Using PBEsol in GPAW, we look for the share of Sc replaced by Al at which Sc5InN6 (C2/m) reaches a band gap of 1.57 eV, allowing a deviation of 0.10 eV. The atomic positions and cell shapes had already been relaxed with PBE before the present calculations. Runs exist for 0, 20, 60, 80 and 100 % and for no other settings, so the question has to be answered on this grid.

At 80 %, the starting point, the result is 2.33 eV.

Too high, then. To learn which way to go, a second run is made at 60 %, and it gives 1.59 eV.

With this value inside the tolerance, the search is complete after two runs.